The search looks among 11 crystals that contain oxygen for one with a density of 5.57 g/cm³, to within 0.10 g/cm³. Candidates are calculated one after the other with r2SCAN in the unnamed plane-wave code. Already available for all candidates is the mean atomic mass, listed here:

| candidate | structure | mean atomic mass (u) |
|---|---|---|
| Mg2ZrHfO6 | P4/mmm | 41 |
| Zr4S5O3 | Pm | 48 |
| BaCaNb2O6 | P4/mmm | 46 |
| Ba3In2O6 | I4/mmm | 67 |
| ZnCdHgO3 | C2/m | 71 |
| BaSrTi2O6 | Pmma | 42 |
| Ba4Zr3TiO12 | P4/mmm | 53 |
| VFeO3 | R3c | 31 |
| NbOsO4 | Cmmm | 58 |
| AlInCu2O4 | C2/m | 42 |
| LaNbAlPbO6 | P4/nmm | 56 |

Among crystals that contain oxygen, a higher mean atomic mass has mostly gone with a higher density in earlier results, and the search uses this as a guide. First, LaNbAlPbO6 is calculated. Its density is 7.64 g/cm³. Since the value is too high, the search turns to a lower mean atomic mass, choosing Mg2ZrHfO6 (41 u). It gives 5.11 g/cm³. The result is below the target. The next candidate, BaCaNb2O6, has a higher mean atomic mass of 46 u and gives 5.75 g/cm³. To bring the value down, a crystal with a lower mean atomic mass is chosen: BaSrTi2O6, at 42 u. It gives 5.61 g/cm³. Since the value is within the tolerance, this crystal is the answer, and no further crystals need to be checked.